Choosing the pressure for Al8C3N4 (R-3m) to reach a set density

We want to find the pressure at which Al8C3N4 (R-3m) has a density of 3.16 g/cm³, allowing a tolerance of 0.01 g/cm³. The calculations use MACE-MPA-0 in MACE 0.3.16. We were able to run the calculations at 0, 2.5, 5 and 10 GPa, and at no other settings.

Starting at 0 GPa, we obtain 3.00 g/cm³.

Because pressure raises the density, a result that is too low tells us which side of the range to try next. We therefore choose 5 GPa and obtain 3.08 g/cm³.

From a straight line through the latest two values, the target falls at roughly 10.0 GPa. Running the nearest setting, 10 GPa, gives 3.16 g/cm³.

The search is therefore complete after three runs.